The minimum direct gap of crystals that contain indium: selection of a crystal with the wanted value

Which of 11 crystals that contain indium has a minimum direct gap of 2.6 eV, within 0.1 eV? Candidates are calculated one after another with SCAN in VASP 6.6.1. Structures relaxed beforehand with PBE were used.

Known values of the mean atomic mass for all candidates are as follows.

| candidate | mean atomic mass (u) |
|---|---|
| Al3InO6 (Cm) | 29.2 |
| Al2InAs3 (P3m1) | 65.6 |
| Sc2AlIn2N5 (I4mm) | 41.7 |
| AlGaInAs3 (P3m1) | 72.7 |
| YAlIn2N4 (Cm) | 50.2 |
| Y2ScInO6 (R3) | 43.4 |
| AlInSbAs (Pmm2) | 84.6 |
| ScInBi2O6 (R3) | 67.4 |
| GaInO3 (R32) | 46.5 |
| Cs4NbInBr12 (R-3m) | 94.3 |
| ScInO3 (P6_3/mmc) | 41.6 |

The choice is guided by a trend seen in earlier results for crystals that contain indium: as the mean atomic mass rises, the minimum direct gap mostly falls.

First, Al3InO6 is calculated. Its minimum direct gap is 3.9 eV.

This is too high, so a crystal with a higher mean atomic mass is taken next: GaInO3, with 46.5 u. It gives 2.1 eV.

A straight line through the last two points meets the target at a mean atomic mass of about 41.7 u. The nearest remaining crystal is Sc2AlIn2N5 (41.7 u), which gives 0.9 eV.

Contrary to the rule of thumb, Sc2AlIn2N5 lies further from the target, which shows that the mean atomic mass alone does not decide. The search goes on. Since the value is too low, ScInO3 is calculated next for its lower mean atomic mass of 41.6 u. The result is 2.6 eV.

The search among the crystals ends here, since this one fulfils the condition.